Task: find which of 12 crystals that contain cobalt had a volume per atom of 11.425 Å³, within 0.100 Å³. The volume per atom was calculated with PBEsol in VASP 6.6.1, one candidate at a time.

The table gives the known mean atomic mass of every candidate.

```
candidate,structure,mean atomic mass (u)
Li4NbCo3O8,R-3m,27
AlCo5Si4,P4/mmm,43
CoNi3PtGe,P3m1,84
CoAuSi2As2,R3m,77
Al4CoPt3,R3,94
Co4PdPt2Ru,P2/m,104
CoNiSiGe,Pmmm,55
CoP2O6,C2/c,24
MnAlCoNi,P4mm,50
CoNiSi,half-Heusler,49
Co3Pd2PtSi3,Amm2,74
CoNiRhRu,Pc,80
```

Among crystals that contain cobalt, a higher mean atomic mass had mostly gone with a larger volume per atom in earlier results. The search was steered by this.

1. A first calculation on Co3Pd2PtSi3 gave a volume per atom of 12.277 Å³.
2. Too high, so a crystal with a lower mean atomic mass was taken next: CoNiSiGe (mean atomic mass 55 u). It gave 11.422 Å³.

The value fell within the tolerance, so the search ended with this crystal.